The question was at which biaxial strain in the (0001) plane the density of GaAlN2 (P3m1) comes to 4.547 g/cm³, within 0.010 g/cm³. We answered it with PBEsol calculations in VASP. The accessible settings are restricted to 0, +1, +2 and +3 %.

The starting point was 0 %, which gave 4.741 g/cm³. So far the result is too high. It is known that stretching a crystal usually lowers its density. The search therefore moves to +2 %. There the value is 4.605 g/cm³. A straight line through the last two runs reaches the target at about +2.9 %. The nearest available setting is +3 %, which gave 4.541 g/cm³. This meets the tolerance. In total, the search required three runs.